Using VASP with PBE, we search for the pressure that gives HfWO5 (Pmn2_1) a band gap of 0.94 eV, accepting any result within 0.01 eV of this value. Within the present set of calculations, the setting can take only the values 0, 4, 8 and 16 GPa, and values in between are not accessible.

The first run, at 0 GPa, gives 0.96 eV.

The extreme setting used in the first run produced a value that was too high, which leaves only one side of the range open. The run with 4 GPa follows and gives 0.89 eV.

No available setting meets the tolerance. The target of 0.94 eV lies between the results for the neighbouring settings 0 GPa and 4 GPa, but neither comes close enough. The closer of the two is 0 GPa, with 0.96 eV, and a straight line between the two results reaches the target at about 1.1 GPa.